**Matching a required effective electron mass within a set of crystals of space group R-3m**

Here the search runs over 9 crystals of space group R-3m. The aim is an effective electron mass of 0.360 mₑ, within 0.009 mₑ, and each candidate is calculated separately with r2SCAN in the unnamed plane-wave code.

We begin from the minimum direct gap of the candidates, available from earlier calculations and listed below.

```
candidate	minimum direct gap (eV)
Ba2CuO2F	2.5
BaHgS2	3.3
ZnGeO2	0.9
Ca3Ta2O8	4.8
CaZnO2	2.9
Ga4InN5	1.5
YAuO2	3.0
MgZnSe2	1.2
Ge5SnN8	1.8
```

The choice is guided by what earlier results show for crystals of space group R-3m: a larger minimum direct gap usually comes with a larger effective electron mass.

1. Starting with YAuO2, we find an effective electron mass of 0.415 mₑ.
2. Too high. Following the rule of thumb, we choose CaZnO2, whose minimum direct gap of 2.9 eV is smaller, and find 0.356 mₑ.

This crystal is therefore the one we were looking for.